# Data for crystals of four elements: locating a given effective electron mass

Which of 12 crystals of four elements has an effective electron mass of 0.732 mₑ, within 0.020 mₑ? To answer this, the effective electron mass is calculated for one candidate at a time with AM05 in SIESTA.

Values of the minimum direct gap for all candidates, obtained in earlier calculations, are collected in the table below.

```
candidate,minimum direct gap (eV)
MgZn3Te2Se2 (P3m1),0.832
Ba2TaAlO6 (Fm-3m),3.563
Li3Hg2SbO6 (C2/m),1.025
Ca3LaTa3O12 (R3m),3.104
Li2TaSbO6 (R-3),3.084
AlGa3SbAs3 (Cm),0.354
NbSn2BiO6 (Amm2),2.213
MgPbTeSe (R3m),1.065
RbCaIBr2 (Pmma),3.779
Mg3ZnGe2O8 (R-3m),2.170
CsNaSeO4 (P-3m1),3.076
Li2BiPO6 (R3),1.154
```

Earlier results for crystals of four elements show that those with a larger minimum direct gap mostly have a larger effective electron mass. This trend, which holds for crystals of four elements, guides the choice of candidates.

1. First, Li3Hg2SbO6 is calculated, giving an effective electron mass of 0.284 mₑ.
2. The value is too low. A crystal with a larger minimum direct gap is taken next, Ca3LaTa3O12 (3.104 eV), and gives 0.740 mₑ.

The crystal sought has therefore been found, after two runs.